At which biaxial strain in the (0001) plane does the mean nearest-neighbour distance of VN (NiAs type) reach 2.0251 Å, within 0.0008 Å? This is answered here by calculations with PBEsol in VASP. Keep in mind that runs exist only for -1, -0.5, 0, +0.5 and +1 %, so the answer must be one of these settings.

The first run, at 0 %, gives 2.0338 Å. Because stretching a crystal usually moves its atoms apart, a result that is too high tells us which side to search on. The next run uses -0.5 % and gives 2.0296 Å.

A straight line through the last two runs reaches the target at about -1.04 %. The nearest available setting is -1 %, which gives 2.0253 Å. This meets the target within the tolerance, and the search stops after three runs.